## The volume per atom of crystals that contain titanium and the search for a target value

Here 10 crystals that contain titanium are screened for a volume per atom of 13.3 Å³, within 0.2 Å³. The volume per atom of each candidate is computed separately with r2SCAN in the unnamed plane-wave code.

The mean atomic mass of each candidate is already known and listed below.

```
candidate,mean atomic mass (u)
ZrTi3Ni4Ge4 (P-43m),63.34
Ti7NbC4 (R3m),39.67
Sr2TiGeO6 (Fm-3m),39.17
BaSrTi2O6 (Cm),41.67
TiNi4SnO8 (F-43m),37.81
TiNi4Ge3 (Im-3m),62.57
Zr3Ti4N7 (C2/m),40.23
Ti2Si3Sn2C3 (R3m),45.34
BaSc2TiO6 (R32),37.11
Ti2SeS (P-6m2),51.69
```

Earlier results for crystals that contain titanium point to a relation between mean atomic mass and volume per atom. A higher mean atomic mass mostly comes with a larger volume per atom. The search is guided by this relation.

The search starts with ZrTi3Ni4Ge4, which gives 15.3 Å³. Since the result lies above the target, a crystal with a lower mean atomic mass is taken next: Ti2SeS, at 51.69 u, which gives 16.0 Å³. Contrary to expectation, Ti2SeS lies further from the target. This shows that the mean atomic mass alone does not decide the outcome. Since the result is too high, BaSc2TiO6 is chosen next for its lower mean atomic mass of 37.11 u. It yields 13.2 Å³. The result meets the target of 13.3 Å³ within the tolerance. This crystal is the one sought, and the search ends after three runs.